**Finding the share of Te replaced by Sb that gives CoNiTe2 (P-3m1) the wanted lattice parameter c**

This search looks for the share of Te replaced by Sb at which the lattice parameter c of CoNiTe2 (P-3m1) equals 5.2592 Å, with a tolerance of 0.0020 Å. The calculations are done with PBE in Quantum ESPRESSO. Runs can be performed at 0, 5.56, 8.33 and 16.67 % and at no other settings.

Run one is made at 0 % and gives 5.2946 Å.

A value too high at the extreme setting leaves settings on one side only. Of these, 5.56 % comes next. Its result is 5.2869 Å.

The direction was right and the step too short. At 8.33 %, further on, the value is 5.2779 Å.

A straight line through the last two runs reaches the target at about 14.1 %. The nearest available setting is 16.67 %, which gives 5.2591 Å.

The search ends here, after four runs. The result is within the tolerance.